This search covers 11 crystals of space group I-4 that contain selenium. The target is a density of 6.23 g/cm³, within 0.08 g/cm³, calculated with PET-OMAD-S in UPET 0.3.1 for one candidate at a time. For all candidates the mean atomic mass is known in advance, as listed here.

```
candidate   mean atomic mass (u)
ZnHgSnSe4                  100.1
Hg2GeSe4                   112.8
Ca2WSeO8                    39.2
ZnSnPbSe4                  101.0
Sc2CdSe4                    74.0
Zn4TeSe2S                   72.4
Al2CdSe4                    68.9
ZnGaInSe4                   80.8
AlGaCu2Se4                  67.5
Li2AlInSe4                  58.9
ZnAlInSe4                   74.7
```

Previous calculations on crystals of space group I-4 that contain selenium show a tendency for the density to be higher when the mean atomic mass is higher, and this informs the selection.

The first candidate is Hg2GeSe4, whose density comes out as 7.21 g/cm³. The value lies above the target. The next candidate has a lower mean atomic mass: ZnGaInSe4, at 80.8 u, which gives 5.41 g/cm³. Drawing a straight line through the two latest results gives a mean atomic mass of about 95.4 u. ZnHgSnSe4, with 100.1 u, is closest among those left and yields 6.21 g/cm³. With the target at 6.23 g/cm³, this result is close enough, and the search concludes with this crystal.